Selecting from films that contain copper by ionisation energy

This search aimed to find, among 8 films that contain copper, one whose ionisation energy came within 0.1 eV of 4.7 eV. Each candidate was calculated in turn with LDA using CP2K 2026.2. The structures used here had previously been relaxed with PBE.

Values of the band gap for all candidates came from earlier calculations and are shown below.

| candidate | crystal structure | film | band gap (eV) |
|---|---|---|---|
| Cu3Ag2BrCl4(11-20) | R3m | 3.9 Å | 1.0 |
| CuAsS(010) | Pnma | 5.7 Å | 0.9 |
| Cu3AgO2(0001) | R-3m | 6.2 Å | 1.0 |
| GaCuSe2(110) | I-42d | 6.0 Å | 0.8 |
| LaInCu2O4(010) | C2/m | 3.6 Å | 1.6 |
| AlIn2Cu3O6(010) | C2/m | 9.6 Å | 0.2 |
| Cu2HgI4(101) | I-42m | 11.1 Å | 0.9 |
| AlInCu2O4(11-20) | P-3m1 | 7.8 Å | 0.2 |

Among films that contain copper, earlier results had shown that a larger band gap was mostly accompanied by a higher ionisation energy. I used this to choose the next candidate.

1. The search began with CuAsS(010), which gave 5.1 eV.
2. As the result lay above the target, AlIn2Cu3O6(010) was taken next for its smaller band gap of 0.2 eV, and it gave 4.7 eV.

With 4.7 eV, AlIn2Cu3O6(010) met the target, and the search ended after two runs.